Calculations with the unnamed plane-wave code at the HSE06 level were carried out candidate by candidate to find which of 16 crystals that contain tungsten has a density of states near the Fermi level of 0.63 states/eV per atom within 0.02 states/eV per atom. Structural relaxation preceded these calculations and was done with r2SCAN. For every candidate, the mean atomic mass was available beforehand and is given below.

| candidate | mean atomic mass (u) |
|---|---|
| Ti5Ru4W (P4/mmm) | 82.7 |
| WGe2 (I4/mmm) | 109.7 |
| WMo2 (P4/mmm) | 125.2 |
| Ta2WMo3 (P4/mmm) | 138.9 |
| TiCuW (P4/nmm) | 98.4 |
| WSiC2 (P6_3mc) | 59.0 |
| Ti2WMoSi4 (Pmm2) | 61.0 |
| VW (Fd-3m) | 117.4 |
| Zr2W3N5 (P-6m2) | 80.4 |
| Ta2WMoC4 (Pmm2) | 86.2 |
| TaW (Fd-3m) | 182.4 |
| PtIrWMo (Pmmm) | 166.8 |
| ScWO4 (Cmmm) | 48.8 |
| Ta2NbWSi4 (Pmm2) | 93.9 |
| Zr2WSi2 (P4/mbm) | 84.5 |
| W2P3 (P-6m2) | 92.1 |

In earlier results for crystals that contain tungsten, crystals with a higher mean atomic mass mostly had a higher density of states near the Fermi level as well, which guides the selection here.

A first calculation for WGe2 gives 0.11 states/eV per atom.

As the result is too low, TaW was taken next because of its higher mean atomic mass, 182.4 u, and it gives 0.64 states/eV per atom.

This crystal is therefore the one that was looked for, and the search ends after two runs.